The pressure is varied until the lattice parameter c of GaInN2 (R-3m) equals 15.38 Å to within 0.02 Å. Each run is a calculation with MACE-MPA-0 in MACE 0.3.16. Calculations are available only at the following settings: 0, 4, 8 and 16 GPa.

Starting at 16 GPa, the value obtained is 15.23 Å.

With the value too low, the relation that pressure usually shortens the lattice parameters determines the side on which to continue. The run at 8 GPa returns 15.38 Å. The result matches the target within the tolerance, and the workflow stops after two runs.